Which of 9 crystals of three elements has a band gap of 0.805 eV, to within 0.060 eV? To answer this, the band gap is calculated candidate by candidate with PBE+D3(BJ), using GPAW. As a preliminary step, the crystal structures had been relaxed with PBEsol, and these structures were then used unchanged.

The table below gives the known mean atomic mass of all candidates.

```
candidate  structure  mean atomic mass (u)
GaAlAs2         P3m1                  61.6
Hg3SeS2         P3m1                 124.1
Al4BiSb3        Pmm2                  85.3
In4AsP3        P-43m                  78.4
BeGeSb2         P3m1                  81.3
AlAsO4        P3_221                  27.7
NaAg4Bi2        R-3m                 124.6
GaAlP2          P3m1                  39.7
LiInS2          Pmmm                  46.5
```

In earlier results for crystals of three elements, those with a higher mean atomic mass have mostly shown a smaller band gap, and the selection of candidates relies on this. For GaAlP2, with which the search opens, the result is 1.565 eV. To bring the value down toward the target, a crystal with a higher mean atomic mass is chosen next: GaAlAs2, at 61.6 u, which gives 0.799 eV. The crystal therefore matches the target within the tolerance and is the one the search was looking for.